Picking a crystal by its formation energy among crystals that contain vanadium

Out of 14 crystals that contain vanadium, we want the one with a formation energy of -2.989 eV/atom, give or take 0.090 eV/atom. Each candidate gets its own PBE run in CP2K. The table below shows the mean nearest-neighbour distance for each candidate. We have these from earlier calculations.

| candidate | mean nearest-neighbour distance (Å) |
|---|---|
| VO2 (P4_2/mnm) | 1.9237 |
| BaV2PbSe6 (P-6m2) | 2.7167 |
| Ca2VSbO6 (P2_1/c) | 2.0912 |
| VPbSeO2 (P4/mmm) | 2.2668 |
| V3CrO6 (R3m) | 1.7514 |
| HfVO4 (R-3m) | 2.0879 |
| TaNb2VC2 (Cm) | 2.1229 |
| HfTi2V2Si3 (Pm) | 2.5415 |
| VWSi4 (P4/mmm) | 2.5595 |
| Ca2VGaO6 (P2_1/c) | 1.9812 |
| Nb2V4N3 (C2/m) | 2.0363 |
| VInO4 (P-42_1m) | 1.8866 |
| TaVRe2 (P2/m) | 2.6674 |
| HfTi2VO8 (Pm) | 1.8440 |

For crystals that contain vanadium, a larger mean nearest-neighbour distance mostly goes with a higher formation energy. That is what earlier results show. So it guides our choice.

1. The first run is Ca2VSbO6, and it gives -2.228 eV/atom.
2. Too high. So next we want a smaller mean nearest-neighbour distance. That's HfTi2VO8, at 1.8440 Å. It gives -2.961 eV/atom.

This crystal fits. The search ends here.